The aim was to find the strain along [001] under uniaxial stress at which the band gap of NaTlSb2Se4 (C2/m) reached 0.596 eV, within 0.010 eV. This was determined by calculations with HSE06@PBE in GPAW 26.7.0. The atomic positions and cell shapes were taken from an earlier relaxation with PBEsol. Runs were possible only at the following settings: -1, 0, +1 and +2 %.

Starting at −1 %, the calculation gave a value of 0.630 eV. Because the opening run sat at an extreme of the range and its result exceeded the target, the search continued from the one side left open. Setting +1 % was tried next and yielded 0.501 eV. The results at −1 % and +1 % bracketed the target. A run at 0 %, which lay between them, gave 0.573 eV. The target of 0.596 eV lay between the results for the neighbouring settings −1 % and 0 %, but neither came within the tolerance. The closer of the two was 0 %, with 0.573 eV. A straight-line interpolation between the two results placed the target at about −0.4 %.